### Selection by mean nearest-neighbour distance from crystals of three elements

Target: mean nearest-neighbour distance of 2.23 Å (tolerance 0.02 Å). Candidates: 9 crystals of three elements. Method: PET-OMat-S, UPET, one candidate per run.

Known values of mean atomic mass for all candidates:

```
candidate,structure,mean atomic mass (u)
ZrSi2N4,P2_1/m,29.1
ZnHgS2,P6_3mc,82.5
Mn2Co5Pt,P4/mmm,75.0
NbFeB,P-62m,53.2
V2InC,P6_3/mmc,57.2
Cu2SO,R-3m,43.8
LaAlGa,P-6m2,78.5
Cd5PbS6,P3m1,80.1
Zr6GaTe2,P-62m,96.9
```

For crystals of three elements, earlier results indicate that the mean nearest-neighbour distance is mostly larger where the mean atomic mass is higher. Candidates are selected accordingly.

The search starts with V2InC, which gives 2.26 Å. The value is too high. NbFeB, whose mean atomic mass is lower at 53.2 u, is calculated next and gives 2.28 Å. For NbFeB, the deviation from the target increased despite the trend in mean atomic mass. The rule of thumb does not hold in every case. Since the value is above the target, Cu2SO is chosen for its lower mean atomic mass (43.8 u). Result: 2.23 Å. This crystal is the one that was looked for.